The question addressed by these SevenNet-0 calculations in SevenNet is at which strain along [1-100] under uniaxial stress the density of Sr4PtO6 (R-3c) equals 6.37 g/cm³, within a tolerance of 0.01 g/cm³. Only the settings -2, -1, 0, +1 and +2 % were available for the runs.

The search begins at 0 %, with a result of 6.31 g/cm³. At this point the result is too low. It is known that stretching a crystal usually lowers its density. This points the search toward -1 %, where the value is 6.34 g/cm³.

According to a straight line through the previous two runs, the target lies at about -2.0 %. At -2 %, the setting closest to this, the calculation gives 6.37 g/cm³. Since this falls within the tolerance, the search is finished.

For reference, the runs described so far are listed below in the order of calculation.

```
strain (%),density (g/cm³)
0,6.31
-1,6.34
-2,6.37
```